The question was at which pressure the density of BiSbTe3 (P2/m) reaches 6.66 g/cm³, within 0.01 g/cm³. We answered it with optB88-vdW calculations in CP2K. Only the settings 0, 0.5, 1 and 1.5 GPa were available for the runs.

We started at 1 GPa, which gave 6.86 g/cm³. Because pressure raises the density and the last result was too high, the next setting followed directly: 0 GPa. Its run gave 6.66 g/cm³. The value was within the tolerance, so we stopped after two runs.